# Tuning the mean nearest-neighbour distance of NbSi6C7 (R3m) by biaxial strain in the (0001) plane

This section asks which biaxial strain in the (0001) plane gives NbSi6C7 (R3m) a mean nearest-neighbour distance of 1.921 Å, within 0.001 Å, and answers it with PBE calculations in the unnamed plane-wave code. Calculations can be done at -1, 0, +1 and +2 % and at no other setting.

Starting at -1 %, the result is 1.902 Å. It is known that stretching a crystal usually moves its atoms apart. With the current value too low, the search continues at 0 %, which yields 1.914 Å. By a linear estimate from the last two runs, the target lies at about +0.6 %. The next run is at +1 %, the nearest available setting, and gives 1.919 Å. Since the last step fell short, the next run goes further, to +2 %, and gives 1.921 Å. The result lies close enough to 1.921 Å, so the search stops after four runs.